It is to be determined at which biaxial strain in the (001) plane the in-plane stress of TiMnPb2O6 (P4/mmm) is 2.4 GPa, with a tolerance of 0.6 GPa. MACE-MPA-0 calculations in MACE 0.3.16 are used for this. Only the settings -2, -1, +1 and +2 % are available for the runs.

A first run was made at -2 %, giving -6.0 GPa.
The value obtained so far is too low. Since more stretching needs more tensile stress, the next run is made with -1 %, which gives -2.9 GPa.
Drawing a straight line through the last two results gives about +0.7 % for the target. At +1 %, the nearest setting available, 2.7 GPa was found.
This agrees with the target of 2.4 GPa within the tolerance. The search is therefore completed, after three runs.